## Screening crystals that contain antimony for a target Debye temperature

Calculations with PET-MAD-S 1.6+D3(BJ) in UPET 0.3.1 were made one candidate at a time to find which of 10 crystals that contain antimony had a Debye temperature of 143.3 K, with a tolerance of 10.0 K. The table below lists the mean atomic mass of the candidates, which was known before the search began.

\begin{tabular}{lr}
\hline
candidate & mean atomic mass (u) \\
\hline
Al10SbAsP8 (Pm) & 36 \\
CsHgSb (P6\_3/mmc) & 152 \\
Ga6In6Sb9As2P (P1) & 99 \\
In6SbAsP4 (Cm) & 84 \\
AlGaIn2Sb4 (Cm) & 102 \\
AlGaInSb3 (P3m1) & 96 \\
ZnCdSb3I (Cc) & 112 \\
Al2Ga3InSb6 (Cm) & 92 \\
V2AuSbO7 (C2) & 48 \\
Li2BiSbO6 (R3) & 44 \\
\hline
\end{tabular}

Earlier results for crystals that contain antimony had shown that those with a higher mean atomic mass mostly had a lower Debye temperature, and this guided the choice.

The first candidate was In6SbAsP4, whose Debye temperature came out at 253.2 K. Since the result was too high, the search moved to ZnCdSb3I, a crystal with a higher mean atomic mass of 112 u. Its value was 178.4 K. As the value was above the target, CsHgSb was calculated next, having a higher mean atomic mass, 152 u. It gave 149.5 K. This crystal matched the target, and the search was complete after three runs.